Formation energy across crystals of four elements: progress toward a match

Our aim was to identify, among 12 crystals of four elements, a crystal with a formation energy of −0.56 eV/atom to within 0.09 eV/atom. Each candidate's formation energy was calculated in turn with PBEsol in VASP. Earlier calculations have already given the mean nearest-neighbour distance for every candidate, and these values are collected in the following table.

```
candidate            mean nearest-neighbour distance (Å)
Hf2Co4SiGe (P4/mmm)                                 2.49
ScInAu2F6 (Fm-3m)                                   2.23
TiNbAl5Cu (P4/mmm)                                  2.68
Al2Cu2Au3Sn2 (P3m1)                                 2.61
AlIn2BN4 (I-4)                                      1.78
FeNiHgPb (P4mm)                                     2.73
K12TeSeC2 (P2/m)                                    3.05
Y6ZnSiN8 (Pm)                                       2.11
Co2NiRuSi8 (C2/m)                                   2.30
AlIn2Cu3O6 (C2/m)                                   1.90
Ba2SiGeO6 (Fm-3m)                                   2.05
CsSnI2Br (P4/mmm)                                   3.23
```

Since earlier work on crystals of four elements found that a larger mean nearest-neighbour distance usually accompanies a higher formation energy, the candidates were chosen with this in mind.

1. The search opened with Ba2SiGeO6, which gave −2.50 eV/atom.
2. Since the value lay below the target, the next candidate was K12TeSeC2, which has a larger mean nearest-neighbour distance of 3.05 Å, and its calculation returned 0.26 eV/atom.
3. A linear estimate from the latest two points places the target at a mean nearest-neighbour distance of about 2.75 Å, and FeNiHgPb, whose mean nearest-neighbour distance of 2.73 Å is closest among those left, gave 0.40 eV/atom.
4. The calculation for FeNiHgPb did not follow the rule of thumb and led away from the target, so the mean nearest-neighbour distance cannot be the whole story. We pressed on with the remaining candidates. Since the value lay above the target, the next candidate was ScInAu2F6, which has a smaller mean nearest-neighbour distance of 2.23 Å, and its calculation returned −1.91 eV/atom.
5. From a linear estimate based on the last two results we expected the target near a mean nearest-neighbour distance of 2.52 Å, so we took Hf2Co4SiGe, the closest remaining candidate at 2.49 Å, and obtained −0.41 eV/atom.
6. This is too high, so we turned next to a crystal with a smaller mean nearest-neighbour distance, namely Co2NiRuSi8, whose mean nearest-neighbour distance is 2.30 Å. It gave −0.50 eV/atom.

This is the crystal that was sought, so the search ended here after six runs.